Tuning the lattice parameter a of BiSb3Te4Se2 (Imm2) by pressure

The lattice parameter a of BiSb3Te4Se2 (Imm2) should come to 4.233 Å, within 0.002 Å. The pressure that achieves this is sought with PBEsol in VASP. At 0, 0.5, 1 and 1.5 GPa a run is possible, and at no other setting.

Starting at 1.5 GPa yields 4.185 Å. The value so far is too low. Since pressure usually shortens the lattice parameters, the next setting is 1 GPa. It gives 4.201 Å. The last two results, joined by a straight line, point to about 0.00 GPa. At 0 GPa, the closest setting, the value is 4.233 Å. This lies within the tolerance. Done in three runs.